Target: a density of 5.003 g/cm³ for MnZnO2 (P3m1), within 0.010 g/cm³. Setting to vary: biaxial strain in the (0001) plane. Each value is calculated with PBEsol in VASP. Runs are possible only at -3, -1.5, 0, +1.5 and +3 %.

The search begins at 0 %, where the value is 5.065 g/cm³. We try +1.5 % next, because the value is too high and stretching a crystal usually lowers its density. The run gives 5.008 g/cm³. Close enough. The search stops after two runs.